**Locating a specified elastic constant C11 among crystals that contain gallium**

This memo records a search among 14 crystals that contain gallium for an elastic constant C11 of 383.0 GPa within 10.0 GPa, calculating one candidate at a time with PET-MAD-S 1.6 in UPET. Known volumes per atom of the candidates, from earlier calculations, are as follows.

| candidate | volume per atom (Å³) |
|---|---|
| Ga2CuSbS2 (I-4m2) | 21.94 |
| ScGaAs2 (R-3m) | 19.83 |
| Sc2Ga2InN5 (R-3m) | 10.76 |
| AlGa4N5 (R3m) | 11.19 |
| Ga4BSb3As2 (R3m) | 24.19 |
| Ta2Ga3 (P4/m) | 15.97 |
| GaPO4 (I-4) | 14.81 |
| AlGa2In3Sb6 (P3m1) | 32.04 |
| Mg3GaAs (Pm-3m) | 24.84 |
| Al2GaSbAs2 (P3m1) | 25.00 |
| GaAlAs2 (R3m) | 22.87 |
| Ga2InBi2As (I-4m2) | 30.78 |
| GaIn2BiP2 (P3m1) | 27.60 |
| GaAlP2 (P-4m2) | 20.39 |

Earlier results for crystals that contain gallium show that a larger volume per atom mostly goes with a lower elastic constant C11. This guides the choice among crystals that contain gallium. The search starts with Mg3GaAs, which gives 87.3 GPa. The last value is too low. Moving to a smaller volume per atom, the next candidate is Sc2Ga2InN5, with 10.76 Å³. It gives 404.8 GPa. A straight line through the last two results places the target at a volume per atom of about 11.73 Å³. Of the remaining candidates, AlGa4N5 is nearest, at 11.19 Å³, and gives 382.0 GPa. This crystal meets the target of 383.0 GPa within tolerance. The search ends after three runs.